The effective hole mass of W4Se7S (P3m1) is to reach 0.878 mₑ, within 0.010 mₑ, by a suitable choice of biaxial strain in the (0001) plane. Calculations with PBE+D3(BJ) in VASP 6.6.1 find it. Only the settings -1.2, 0, +1.2 and +2.4 % can be used for runs.

We begin at 0 % and obtain 0.954 mₑ.

This is too high, and one run cannot show which way to go, so a second run is made at +2.4 %. It gives 0.815 mₑ.

By a straight line through the last two runs, the target lies at about +1.3 %. Running +1.2 %, the closest available, yields 0.877 mₑ.

Close enough to 0.878 mₑ, within the tolerance. Done.